Which of 16 crystals that contain nitrogen has an effective hole mass of 0.570 mₑ, within 0.040 mₑ? We answer this by calculating the effective hole mass of one candidate after another with rSCAN in VASP. Prior to these calculations, the structures were relaxed with r2SCAN. Earlier calculations provide the minimum direct gap of each candidate, listed as follows.

| candidate | structure | minimum direct gap (eV) |
|---|---|---|
| YScGaN3 | Imm2 | 2.024 |
| Sc3In2N5 | Immm | 1.473 |
| YZrNO2 | Pmma | 1.485 |
| ScIn3Bi2N6 | C2 | 0.788 |
| Sc5InN6 | Cm | 2.264 |
| ScGa2In3N6 | C2 | 1.700 |
| YScAlN3 | Imm2 | 1.541 |
| YScBN3 | Imm2 | 1.149 |
| Al3In2N5 | Immm | 2.707 |
| AlIn5N6 | R3 | 0.630 |
| Y3Sc2AlN6 | Cm | 0.938 |
| AlGaIn6N8 | P3m1 | 0.690 |
| Si2SnN4 | P2_1/m | 2.794 |
| Al2Ga2InN5 | R3m | 1.367 |
| YSc4AlN6 | Cm | 0.818 |
| AlGa3B2N6 | Cm | 3.231 |

Earlier results for crystals that contain nitrogen link a larger minimum direct gap to a larger effective hole mass in most cases, and the candidates are chosen accordingly.

The calculation begins with YScAlN3 and yields 0.400 mₑ. Since the result falls short of the target, the next candidate has a larger minimum direct gap. This is YScGaN3 (2.024 eV), which gives 0.498 mₑ. A straight line through the two most recent results meets the target at a minimum direct gap near 2.379 eV. The nearest remaining candidate, Sc5InN6 with 2.264 eV, gives 0.456 mₑ. The result for Sc5InN6 does not follow the expected trend and moves away from the target. The minimum direct gap is therefore not the sole influence, and further candidates are calculated. Since the result falls short of the target, the next candidate has a larger minimum direct gap. This is Al3In2N5 (2.707 eV), which gives 0.605 mₑ. After four runs, the target is met by Al3In2N5, with 0.605 mₑ.